Adjustment of biaxial strain in the (100) plane to obtain a given band gap in MoSeS (Cm)

The search described here concerns the biaxial strain in the (100) plane at which the band gap of MoSeS (Cm) attains 0.652 eV, allowing a deviation of 0.005 eV. It relies on calculations with PBE+D3(BJ), run in GPAW. For this purpose, computations are limited to the values 0, +0.5, +1 and +1.5 %.

The first run, at 0 %, gives 0.669 eV. The search began at the edge of the range of settings, where the computed value proved too high. All remaining candidates lie on a single side, and among them +1 % is examined next, with a result of 0.600 eV.

The target lies between the results at 0 % and +1 %. The next run is therefore made at +0.5 %, between these two settings, and gives 0.642 eV. The settings 0 % and +0.5 % are adjacent among those available, and the target of 0.652 eV lies between their results, yet neither result falls within the tolerance. The closer of the two is +0.5 %, with 0.642 eV. Linear interpolation between the two results places the target at about +0.31 %.